Setting strain along [0001] under uniaxial stress for a target transverse strain in InGaZnO4 (R3m)

The question is at which strain along [0001] under uniaxial stress the transverse strain of InGaZnO4 (R3m) reaches 1.03 %, within 0.10 %. Calculations with PBEsol in VASP answer it. Only the settings -3, -1.5, +1.5 and +3 % are available for runs.

At +1.5 % the result is -0.45 %. It is known that a crystal that is stretched in one direction usually shrinks across it. The value reached so far is too low. The next run therefore uses -1.5 %. Its result is 0.51 %.

The last two runs define a straight line. It meets the target at about -3.1 %. At -3 %, the nearest setting, the value is 1.05 %. This is close enough to the target. No further runs are needed.